The question is which of 11 crystals of space group Cm has a minimum direct gap of 0.76 eV, within 0.05 eV. The minimum direct gap is calculated with PBE in GPAW with local orbitals, one candidate after the other. The table lists the mean atomic mass of each candidate. These values are already known.

```
candidate    mean atomic mass (u)
Ge2As2Te4S                  93.06
HfGeSn2As4                  98.53
Zn2Cd3TeSe4                 91.15
HfGeSn2P4                   76.55
HfGeSn2N4                   68.07
Zn5Cd5Se8S2                 79.24
SiGeN2O                     28.95
Mg2Zn3Te4S                  78.72
MgCdSeS                     61.94
Cd5Te3Se2                  110.28
Mg2Cd3Te4S                  92.83
```

Earlier results for crystals of space group Cm show that those with a higher mean atomic mass mostly have a smaller minimum direct gap. This guides the choice. The search begins with HfGeSn2As4, which gives 0.65 eV. Below the target, so we move to a lower mean atomic mass. Ge2As2Te4S has 93.06 u and gives 0.18 eV. The result for Ge2As2Te4S does not follow the rule of thumb. So mean atomic mass does not explain everything. The search continues. With the result too low, the next pick was Zn5Cd5Se8S2, whose mean atomic mass was lower at 79.24 u. It gave 0.65 eV. A linear estimate from the last two results gives a mean atomic mass of about 76.01 u. The closest remaining candidate is HfGeSn2P4, at 76.55 u. The result is 0.76 eV. The search is complete. This is the crystal it was looking for.